Finding the strain along [0001] under uniaxial stress that gives GaInSb2 (P3m1) a chosen volume per atom

The strain along [0001] under uniaxial stress is adjusted until the volume per atom of GaInSb2 (P3m1) lies within 0.030 Å³ of 29.939 Å³. Each run uses PET-OMAD-S+D3(BJ) as implemented in UPET. The calculations are available only at the following settings: -4.5, -3, -1.5 and 0 %.

The first run, at 0 %, gives 30.370 Å³. It is known that stretching a crystal usually gives it more volume. With the current value too high, this fixes the side on which the next setting lies. The run at −1.5 % gave 30.163 Å³. A linear estimate from the last two results points to about −3.1 %. The run at −3 %, the closest available setting, gives 29.952 Å³. The target was 29.939 Å³, and this result lies within the tolerance. The search therefore ends.